Aim: find the share of As replaced by P at which LiZnAs (half-Heusler) has a transverse speed of sound of 2.945 km/s, within 0.040 km/s, using PBE in the unnamed code. The only available settings are 0, 25, 50, 75 and 100 %.

A first run at 50 % yields 3.308 km/s. This is above the target. With a single run the direction is unclear, so 75 % is tried next: 3.518 km/s. The linear estimate from the last two runs is about 7 %, so the next run is at 0 %, the nearest setting: 2.958 km/s. This is within tolerance of the target, so the search ends.